Target: a band gap of 0.66 eV for Mg3BN3 (P4/mmm), with a tolerance of 0.02 eV. We vary the biaxial strain in the (001) plane and calculate each case with rSCAN in Quantum ESPRESSO 7.5. Structure relaxation was done first, with r2SCAN, and the values here build on those structures. The settings we can actually compute are -2, -1, 0, +1 and +2 %, and no others.

We start at -2 % and get 0.93 eV. The first run used an end of the available range and gave a value above the target. Only settings on one side remain, so 0 % is run next. It gives 0.75 eV. A linear estimate through the last two runs points to about +1.0 %. We run the nearest setting, +1 %, and obtain 0.66 eV. So +1 % does it, giving 0.66 eV. In total we needed three runs.